We looked for the biaxial strain in the (001) plane at which Zn2SiGeN4 (Pc) has a band gap of 2.55 eV, to within 0.03 eV, using PBEsol in GPAW 26.7.0. Only the settings -2, -1, 0, +1 and +2 % were available for the runs.

A first run was made at -2 % and gave 2.91 eV. After the first run at the end of the range gave too high a value, the only settings left were on one side of it. We ran -1 % next. The result was 2.82 eV. From a linear estimate through the last two runs, the target lay at about +2.0 %. We ran the nearest available setting, +2 %, and got 2.41 eV. The last two runs, joined by a straight line, pointed to about +1.0 %. The next run was at +1 %, the nearest available setting, and gave 2.56 eV. It lay within the tolerance, and the search stopped there.

The following table lists the runs in the order in which they were done.

```
strain (%)  band gap (eV)
-2                   2.91
-1                   2.82
2                    2.41
1                    2.56
```